### Finding the pressure that gives CsCl (rock salt) the wanted mean nearest-neighbour distance

We want to find the pressure at which CsCl (rock salt) has a mean nearest-neighbour distance of 3.31 Å, within 0.01 Å. The runs are done with PET-OMat-S in UPET. Keep in mind that calculations are available only at 0, 2, 4 and 6 GPa, so the answer has to be one of these settings.

The calculation at 0 GPa comes out at 3.54 Å. So far the result is too high. Recall that pressure usually brings the atoms closer together. Following that, we try 4 GPa next and obtain 3.31 Å. This meets the target of 3.31 Å within the tolerance, so no further runs are needed.